### Screening of films with (100) faces for a given ionisation energy

This search aims to identify, among 12 films with (100) faces, one whose ionisation energy equals 5.692 eV within 0.100 eV. The ionisation energy of each candidate is computed individually with HSE06@PBE in GPAW. Structural relaxation had been performed separately, with PBEsol, before the values reported here were computed.

Earlier calculations provide the band gap for every candidate. These values are given in the following table.

| candidate | crystal structure | film | band gap (eV) |
|---|---|---|---|
| Al4GaAs5(100) | Imm2 | 8.0 Å | 1.8 |
| NbGaO4(100) | C2/m | 17.9 Å | 5.4 |
| BaZrS3(100) | Pnma | 7.1 Å | 2.8 |
| RbLiS(100) | P4/nmm | 13.1 Å | 3.2 |
| Al2GaAs2P(100) | Imm2 | 5.9 Å | 0.9 |
| LiSiNO(100) | Pca2_1 | 13.0 Å | 5.1 |
| Ga2O3(100) | – | 12 Å, Ga at the surface | 4.0 |
| GaNO4(100) | I-4 | 9.1 Å | 5.2 |
| InAlN2(100) | Pna2_1 | 14.3 Å | 2.1 |
| Sr2CN2Cl2(100) | C2/m | 4.8 Å | 4.6 |
| Mg3Se2S(100) | I-4m2 | 6.2 Å | 3.6 |
| MgZnCdO3(100) | Imm2 | 10.0 Å | 2.3 |

Earlier results for films with (100) faces show that those with a larger band gap mostly have a higher ionisation energy. This guides the choice of candidates.

For GaNO4(100), the first candidate, the result is 9.170 eV.

To bring the result down, a candidate with a smaller band gap is needed. The next calculation is for Al4GaAs5(100), with a band gap of 1.8 eV, and gives 5.690 eV.

With this result inside the tolerance, the search identifies this crystal as the one sought.